**Which of the films with (110) faces that contain nickel has the maximum atomic spin moment we want?**

The search here runs through 12 films with (110) faces that contain nickel, looking for a maximum atomic spin moment of 2.481 μB within 0.090 μB. Each candidate is calculated in turn with r2SCAN, using VASP. Before these calculations, the crystal structures had been relaxed with PBE.

For every candidate, the density of states near the Fermi level is known from previous calculations:

```
candidate       crystal structure                     film  DOS within 0.2 eV of the Fermi level (states/eV per atom)
MnNiAs(110)          half-Heusler                    6.0 Å                                                        0.4
MnNi(110)               CsCl type                    4.1 Å                                                        0.5
NiMoSi(110)          half-Heusler                    9.9 Å                                                        0.8
CoNiPt2(110)                 Pmmm                    6.5 Å                                                        0.8
FeCoNi2(110)                 Pmm2                    8.1 Å                                                        0.9
FeNi2Pt(110)                 Pmmm                    6.4 Å                                                        0.8
Ta5Fe4Ni6(110)                  –  11 Å, Fe at the surface                                                        0.7
Fe2NiRu(110)               P4/mmm                    8.4 Å                                                        0.7
CoNiCu(110)                  I4mm                    7.1 Å                                                        0.9
Co2NiIr(110)                 Pmmm                    4.2 Å                                                        1.1
Fe3Ni2(110)                I4/mmm                    5.3 Å                                                        1.0
NiCuRu(110)                  I4mm                    7.3 Å                                                        1.0
```

Previous results offer a hint for films with (110) faces that contain nickel: where the density of states near the Fermi level is higher, the maximum atomic spin moment is mostly smaller.

Starting with CoNiCu(110), the calculation gives 2.044 μB. Below the target, then. Next in line is NiMoSi(110), chosen for its lower density of states near the Fermi level of 0.8 states/eV per atom, and it gives 1.304 μB. Against expectation, NiMoSi(110) lands further from the target. Clearly density of states near the Fermi level alone does not decide the outcome, and the search continues. To bring the value up, a crystal with a lower density of states near the Fermi level is chosen: MnNi(110), at 0.5 states/eV per atom. It gives 3.931 μB. Above the target, then. Next in line is Ta5Fe4Ni6(110), chosen for its higher density of states near the Fermi level of 0.7 states/eV per atom, and it gives 2.508 μB. That matches the target of 2.481 μB, so this crystal is the one sought.